Our target is a volume per atom of 24.68 Å³ for Zr2Hf3Se7S3 (P3m1), within 0.05 Å³. We vary the biaxial strain in the (0001) plane and calculate each setting with rVV10 in the unnamed code. At present the workflow accepts just the settings -1.5, -0.75, 0, +0.75 and +1.5 %.

At 0 %, the first calculation yields 24.94 Å³. The last run leaves the value too high. It is known that stretching a crystal usually gives it more volume. Accordingly, the next run takes −0.75 %, giving 24.66 Å³.

The value is close enough to 24.68 Å³, so no further runs follow. By interpolation, the setting for exactly 24.68 Å³ is about −0.696 %.